At what biaxial strain in the (0001) plane does the band gap of LuYO3 (P3m1) reach 5.00 eV, within 0.02 eV? Calculations with LAK in VASP 6.6.1 answer this. Calculations can be run at -3, -1.5, 0, +1.5 and +3 % and at no other settings.

The first run, at 0 %, gives 4.85 eV. The value lies below the target. A second point is needed. At -1.5 %, the result is 4.91 eV. The last two points, joined by a straight line, meet the target at about -3.7 %. The closest setting on offer is -3 %. There the value is 5.00 eV. The search ends here, after three runs. The result is within the tolerance.